### Biaxial strain in the (001) plane and the volume per atom of Si7Sn9 (Cm)

We search for the biaxial strain in the (001) plane that brings the volume per atom of Si7Sn9 (Cm) to 28.11 Å³ within 0.05 Å³, using PBEsol in VASP. The setup permits calculations at 0, +1.2, +2.4 and +3.6 % and at no other settings.

The search begins at +3.6 %, which gives 28.77 Å³.

The current result is too high, and stretching a crystal usually gives it more volume. The search therefore tries +1.2 % next and obtains 28.09 Å³. The result lies within the tolerance, which ends the search after two runs.